# Choosing among films with (111) faces by their electron affinities

The task is to find, among 12 films with (111) faces, one whose electron affinity is 4.254 eV to within 0.100 eV. Each candidate is calculated separately with PBEsol in VASP 6.6.1.

For each candidate the band gap is already known from earlier calculations:

| candidate | crystal structure | film | band gap (eV) |
|---|---|---|---|
| Ge4Br(111) | – | 13 Å, H-capped, Br at the surface | 0.16 |
| SnF2(111) | fluorite | 10.0 Å | 2.99 |
| Li2Se(111) | antifluorite | 17.2 Å | 3.02 |
| Mg2Ge(111) | – | 11 Å, Mg at the surface | 0.48 |
| CaF2(111) | fluorite | 15.6 Å | 6.84 |
| Si4H(111) | – | 13 Å, H-capped, H at the surface | 0.86 |
| Rb2TiCl6(111) | Fm-3m | 22.8 Å | 2.14 |
| Li2Te(111) | antifluorite | 11.2 Å | 2.72 |
| Na2Li8O5(111) | – | 13 Å, Na at the surface | 0.17 |
| Mg2OsH6(111) | Fm-3m | 7.6 Å | 3.15 |
| Si4F(111) | – | 13 Å, H-capped, F at the surface | 0.69 |
| Mg2Si(111) | antifluorite | 7.3 Å | 0.66 |

Earlier results for films with (111) faces show that those with a larger band gap mostly have a smaller electron affinity. This guides the choice.

1. Our first choice is Si4F(111), and its electron affinity is 5.907 eV.
2. The result is above the target. We therefore turn to a crystal with a larger band gap, namely Li2Te(111) (2.72 eV), and obtain 1.815 eV.
3. The linear estimate from the last two results is a band gap of about 1.51 eV. Of the crystals left, Rb2TiCl6(111), at 2.14 eV, is nearest, and it gives 4.468 eV.

Across three runs, no crystal was found that meets the requirement. The reasoning is as follows: the rule and the results gathered so far point to a band gap between 2.14 eV and 2.72 eV, but none of the candidates still untried has a value in that window. The closest result was obtained for Rb2TiCl6(111), namely 4.468 eV.